Among 17 crystals that contain tin, one with a band gap of 0.9 eV ± 0.2 eV is sought. Each candidate is calculated in turn, using HSE06 in VASP. All crystal structures come from a prior relaxation with PBEsol.

Known mean atomic mass for all candidates:

| candidate | mean atomic mass (u) |
|---|---|
| Hf2SiSnO8 (I-4m2) | 53 |
| TiSnPb2O6 (I4/m) | 68 |
| SnS (NiAs type) | 75 |
| SrTiSnPbO6 (P4mm) | 56 |
| NaSnN (P6_3mc) | 52 |
| ZrHfSiSnO8 (Pmmm) | 45 |
| Ba2SrSn3O9 (Cmmm) | 57 |
| Ag2HgSnSe3S (Cm) | 101 |
| Si4Ge5Sn (Cm) | 59 |
| SnSiO4 (Pmn2_1) | 35 |
| SiSn (wurtzite) | 73 |
| SiSn4 (R-3m) | 101 |
| Ge3SnO8 (C2/m) | 39 |
| SiGeSn2O8 (P2/m) | 39 |
| Mg4TiSnO8 (P2/m) | 28 |
| Ge2SnTe3 (Immm) | 108 |
| GeSn3Se8 (C2) | 88 |

Among crystals that contain tin, a higher mean atomic mass mostly goes with a smaller band gap, according to earlier results. The search uses this. First candidate: SiGeSn2O8. Its band gap is 3.3 eV. Too high. Next is SnS, with the higher mean atomic mass of 75 u, giving 0.0 eV. Linear estimate: target at mean atomic mass ≈ 65 u. The closest remaining candidate, TiSnPb2O6 at 68 u, gives 3.5 eV. From a straight line through the last two points, the target corresponds to a mean atomic mass of about 73 u. SiSn, at 73 u, comes nearest among those left and yields 0.8 eV. This crystal satisfies the search for 0.9 eV. Total: four runs.